We search 9 single layers for a minimum direct gap of 2.19 eV, within 0.08 eV, calculating one candidate at a time with LAK in VASP 6.6.1. The mean nearest-neighbour distance of each candidate, known from earlier calculations, is listed below.

| candidate | mean nearest-neighbour distance (Å) |
|---|---|
| MgSn3O4 | 2.098 |
| Zr2TiSe3S3 | 2.537 |
| MoO3 | 1.760 |
| AlSe | 2.460 |
| ScGe2SbS5 | 2.677 |
| InSbTe2S | 2.896 |
| HfSeS | 2.602 |
| PbO | 2.353 |
| MoSeS | 2.473 |

Since earlier results for single layers mostly pair a larger mean nearest-neighbour distance with a smaller minimum direct gap, the candidates are chosen accordingly. We start with PbO, which gives 2.89 eV. This lies above the target. With its larger mean nearest-neighbour distance of 2.602 Å, HfSeS is calculated next and gives 2.20 eV. The crystal matches the target value 2.19 eV within the tolerance, which ends the search.